**Adjusting the pressure to obtain a chosen volume per atom for CdAg (CsCl type)**

This study searches for the pressure that brings the volume per atom of CdAg (CsCl type) to 17.864 Å³, to within 0.050 Å³, using WC calculations in GPAW. Runs can be performed at 0, 1.5, 3 and 6 GPa, and at no settings in between.

A first calculation at 0 GPa returns 18.105 Å³.

At this point the result is too high. It is known that pressure lowers the volume per atom. This points the search toward 3 GPa, where the value is 17.601 Å³.

According to a straight line through the previous two runs, the target lies at about 1.4 GPa. At 1.5 GPa, the setting closest to this, the calculation gives 17.841 Å³.

That value is close enough to the target of 17.864 Å³, and no further runs are needed.